## Which of the point defects in crystals that contain silicon has the wanted substitution energy

Among 11 point defects in crystals that contain silicon, which one has a substitution energy of 2.1 eV, within 0.2 eV? PET-OMat-S calculations in UPET are run for one candidate at a time. Change in volume per atom for each candidate, from earlier calculations:

| candidate | crystal structure | defect | change in volume (%) |
|---|---|---|---|
| LaCoCuSi2 | I-4m2 | Mn-doped, cell of 25 atoms | 1.141 |
| Zr2SiGeO8 | I-4 | Hf-doped, cell of 24 atoms | −0.509 |
| NiMoSi | half-Heusler | Pd-doped, cell of 24 atoms | 3.394 |
| Si2Ge | P3m1 | Bi-doped, cell of 36 atoms | 2.071 |
| Si4GeC | P3m1 | Bi-doped, −2% biaxial strain in the (0001) plane, cell of 24 atoms | 2.455 |
| Hf2SiSnO8 | I-4m2 | Ga-doped, cell of 48 atoms | 1.334 |
| ZrSi2Ge3N8 | Imm2 | Bi-doped, cell of 28 atoms | 4.496 |
| CoSi2 | fluorite | Ga-doped, cell of 24 atoms | 1.531 |
| GeSiC2 | P-4m2 | In-doped, cell of 32 atoms | 2.348 |
| CdSi2SnO7 | C2 | In-doped, cell of 33 atoms | 4.228 |
| NbWSi2C4 | P3m1 | B-doped, cell of 32 atoms | 0.777 |

Trend for point defects in crystals that contain silicon: larger change in volume per atom, mostly higher substitution energy. Used to guide the search.

The first candidate is B-doped NbWSi2C4. Its substitution energy is 0.7 eV. Below the target. A larger change in volume per atom is needed, so Ga-doped CoSi2 comes next, with 1.531 %. Its result is 0.6 eV. Ga-doped CoSi2 goes against the rule of thumb. Its result is further from the target. The change in volume per atom alone does not decide. The search continues. Under target, so larger change in volume per atom next. Candidate Bi-doped Si4GeC, change in volume per atom 2.455 %. Result: 2.2 eV. That matches 2.1 eV. Search done after three runs.